The question is which biaxial strain in the (100) plane brings the mean nearest-neighbour distance of WGe2 (I4/mmm) to 2.686 Å, within 0.001 Å. Calculations with PBEsol in GPAW 26.7.0 answer it. The set of possible settings is limited to -0.5, 0, +0.5 and +1 %.

Run one is at 0 %. It gives 2.678 Å. So far the result is too low. Since stretching a crystal usually moves its atoms apart, the next setting is +0.5 %. It gave 2.686 Å. This is close enough to 2.686 Å. The search is complete.